Goal of this workflow: a volume per atom of 13.00 Å³ (within 0.02 Å³) for Ba2TiSnO6 (P4/mmm), reached by adjusting the biaxial strain in the (001) plane. Each run is a PBEsol calculation in VASP 6.6.1. You can choose from -2.25, -1.5, -0.75 and 0 %. Other settings cannot be run.

To begin, we calculate at 0 %. The result is 13.27 Å³. The current result is too high. It is known that stretching a crystal usually gives it more volume, so the search continues with −0.75 %. This gives 13.14 Å³.

From the last two runs, a linear estimate lands at about −1.56 %. The closest setting we have is −1.5 %. There the value is 13.01 Å³. This is within the tolerance of the target, so the search stops here.

All runs are summarised in the following table, kept in the order in which they ran.

| strain (%) | volume per atom (Å³) |
|---|---|
| 0 | 13.27 |
| −0.75 | 13.14 |
| −1.5 | 13.01 |